**A target net spin moment per atom among crystals that contain hafnium**

Among 12 crystals that contain hafnium, one with a net spin moment per atom of 0.24 μB is sought, within 0.01 μB. The net spin moment per atom comes from PBE runs in VASP, one candidate after the other. From earlier calculations, the volume per atom is known for every candidate:

```
candidate,structure,volume per atom (Å³)
HfCo2P12,C2/c,15.38
Hf2TiS6,Immm,19.29
Hf3Ga3FePd2,P-6,16.67
HfTiV2O8,P2,11.97
HfCrAlC,P6_3mc,13.84
Hf2Ti3GaNi3,P6_3/mcm,16.04
Hf3CoAu5,R-3,18.22
ZrHf2MoO8,Amm2,10.95
Hf3Mn2AlC5,P6_3/mmc,11.44
Zr2HfVN4,Pmm2,11.36
HfV3O8,Immm,10.66
HfVO4,I4_1md,11.36
```

Among crystals that contain hafnium, a larger volume per atom has mostly gone with a smaller net spin moment per atom in earlier results. The choice follows this trend.

The search starts with HfCrAlC, which gives 0.21 μB. Since the value is too low, HfTiV2O8 is tried next for its smaller volume per atom of 11.97 Å³. It gives 0.17 μB. The result of HfTiV2O8 is further from the target, not closer. So more than the volume per atom is at work. The search goes on. Since the value is too low, HfV3O8 is tried next for its smaller volume per atom of 10.66 Å³. It gives 0.25 μB. This crystal meets the target of 0.24 μB, and the search ends after three runs.